Among 14 crystals of space group Pm, one was sought with a maximum zone-centre phonon frequency without LO shift of 593.08 cm⁻¹, within 30.00 cm⁻¹. The PET-OMAD-S calculations, run in UPET 0.3.1, took one candidate at a time.

Below are the candidates together with their mean nearest-neighbour distance, as found in earlier calculations.

```json
[
  {"candidate": "Al8As7P", "mean nearest-neighbour distance (Å)": 2.4350},
  {"candidate": "Zn3CdTe2Se2", "mean nearest-neighbour distance (Å)": 2.5092},
  {"candidate": "Si7GeC8", "mean nearest-neighbour distance (Å)": 1.8889},
  {"candidate": "TaVSe5", "mean nearest-neighbour distance (Å)": 2.3572},
  {"candidate": "ZrHf3Ti2N6", "mean nearest-neighbour distance (Å)": 2.1766},
  {"candidate": "TaSbO5", "mean nearest-neighbour distance (Å)": 1.9245},
  {"candidate": "ZrPt3Si3Ge", "mean nearest-neighbour distance (Å)": 2.4790},
  {"candidate": "Zr3Si5Ge4C4", "mean nearest-neighbour distance (Å)": 2.1036},
  {"candidate": "ZrTiV2Si4", "mean nearest-neighbour distance (Å)": 2.4592},
  {"candidate": "V3In3N8", "mean nearest-neighbour distance (Å)": 1.8636},
  {"candidate": "Ga5In3Sb8", "mean nearest-neighbour distance (Å)": 2.6782},
  {"candidate": "Si8GeC7", "mean nearest-neighbour distance (Å)": 1.9100},
  {"candidate": "Al3In3Sb5As", "mean nearest-neighbour distance (Å)": 2.6533},
  {"candidate": "Ta2VCN2", "mean nearest-neighbour distance (Å)": 2.0582}
]
```

The choice of candidates drew on a pattern seen earlier in crystals of space group Pm: where the mean nearest-neighbour distance was larger, the maximum zone-centre phonon frequency without LO shift was mostly lower.

First came ZrPt3Si3Ge, and its maximum zone-centre phonon frequency without LO shift turned out to be 364.13 cm⁻¹. Too low, and the search moved to a smaller mean nearest-neighbour distance, choosing ZrHf3Ti2N6 (2.1766 Å), which gave 589.48 cm⁻¹. The match was close enough to 593.08 cm⁻¹, and the search among the crystals ended with this one.